This entry documents a search for the strain along [010] under uniaxial stress at which Zr3GeO8 (Pmmm) attains a mean nearest-neighbour distance of 2.0526 Å (tolerance 0.0010 Å), using PBE in VASP 6.6.1. The search is restricted to the computed settings, namely 0, +1, +2 and +3 %.

The search begins at 0 %, where the result is 2.0441 Å.
As stretching a crystal usually moves its atoms apart, and the value obtained so far was too low, the search continued with +2 %. The result was 2.0552 Å.
As 0 % and +2 % give values on either side of the target, the next run is at +1 %, with a result of 2.0504 Å.
For this entry no available setting is accepted. The target, 2.0526 Å, falls between the results at +1 % and +2 %, two neighbouring settings, and neither is within the tolerance. The closest value, 2.0504 Å, comes from +1 %. On a straight line between the two results the target corresponds to about +1.5 %.